### Target density for SnO2 (rutile): search over biaxial strain in the (100) plane

Goal: a density of 6.93 g/cm³ for SnO2 (rutile), within 0.01 g/cm³, by varying the biaxial strain in the (100) plane. All runs use r2SCAN-L in VASP 6.6.1. Only the settings -3.6, -2.4, -1.2 and 0 % are available for runs.

Starting at 0 %, the result is 6.81 g/cm³. The current value is too low. Since stretching a crystal usually lowers its density, the next run uses −1.2 %, which gives 6.87 g/cm³. From a straight line through the last two results, the target lies near −2.4 %. At −2.4 %, the closest available setting, the result is 6.93 g/cm³. This meets the target 6.93 g/cm³ within the tolerance. The search ends here, after three runs.